Tuning the minimum direct gap of NiO2 (CdI2 type) by strain along [0001] under uniaxial stress

To find the strain along [0001] under uniaxial stress giving NiO2 (CdI2 type) a minimum direct gap of 1.497 eV (tolerance 0.009 eV), a series of r2SCAN+D3(BJ) calculations was run in the unnamed code. Calculations are available only at the following settings: -3, -1.5, 0, +1.5 and +3 %.

A first calculation at 0 % yields 1.537 eV. The result exceeds the target. A second run at -3 %, needed to establish the direction, yields 1.442 eV.

A linear estimate from the last two points puts the target near -1.3 %. The run at -1.5 %, the closest available setting, gives 1.492 eV. The deviation from the target is within the tolerance, which ends the search.